## Setting the minimum optical phonon frequency of Ni2AsP (P-6m2) by adjusting the biaxial strain in the (0001) plane

I ask at which biaxial strain in the (0001) plane the minimum optical phonon frequency of Ni2AsP (P-6m2) reaches 83 cm⁻¹, within 2 cm⁻¹, and answer this with LDA calculations in CP2K. Calculations were feasible at 0, +1, +2 and +3 % and at no other setting.

I start at 0 % and obtain 117 cm⁻¹.

I began at an extreme of the setting range and obtained a value above the target. That left settings on one side only, and I continued with +1 %, which yielded 105 cm⁻¹.

A straight line through the last two runs reaches the target at about +2.8 %. The nearest available setting is +3 %, which gives 84 cm⁻¹.

This is close enough to 83 cm⁻¹ to meet the tolerance, and I stopped there.